# Finding the shear strain ε_xy for a target shortest interatomic distance in Sr (fcc)

This search concerns Sr (fcc) and its shortest interatomic distance. The target is 4.131 Å, with a tolerance of 0.004 Å. The setting to vary is the shear strain ε_xy, and the runs use PBEsol in the unnamed plane-wave code. The only settings that can be computed are 0, +0.29, +0.57, +0.86, +1.14, +1.43, +1.71 and +2 %.

The first run is at 0 %. It gives 4.188 Å. With the starting setting at the edge of what is available and its result above the target, the search can only proceed in one direction. It moves to +0.86 %, where the calculation returns 4.152 Å. A linear estimate from the last two runs puts the target near +1.36 %. The closest setting that can be used is +1.43 %. The run there gives 4.128 Å. The result falls inside the tolerance. The search is complete.